# Finding the biaxial strain in the (010) plane that gives Al2AsN (Cm) a chosen in-plane stress

We want the in-plane stress of Al2AsN (Cm) at 1.139 GPa, within 0.100 GPa. Calculations with PBEsol in Quantum ESPRESSO tell us which biaxial strain in the (010) plane achieves this. Runs are available at -1, -0.5, +0.5 and +1 % and at no other setting, so the answer must be one of these.

Our first setting is -0.5 %. It gives -0.805 GPa. So far the result is too low. We know that more stretching needs more tensile stress. This points us to +0.5 %, and the run there gives 0.785 GPa.

The value approaches the target but does not reach it. At +1 %, further along, we get 1.530 GPa. The search ends without a match. Between the neighbouring settings +0.5 % and +1 % the result crosses 1.139 GPa, yet both miss the tolerance. +0.5 % gives the nearest value, 0.785 GPa, and the crossing lies at about +0.74 % by linear interpolation.